The aim is the share of P replaced by Br at which the maximum gap near the Fermi level of AlP (zinc blende) comes to 2.34 eV, within 0.05 eV. The runs use HSE06 in Quantum ESPRESSO 7.5. All calculations use structures previously relaxed with r2SCAN. Calculations are available only at 0, 3.7, 6.25 and 12.5 %.

At 12.5 %, the first run yields 1.31 eV. The opening run, at an extreme setting, gave too low a value. That leaves settings on a single side. Next is 3.7 %, with a result of 2.20 eV. The step helped but did not reach the target. A run further on, at 0 %, yields 2.34 eV. That result meets the target of 2.34 eV within the tolerance. The search stops after three runs.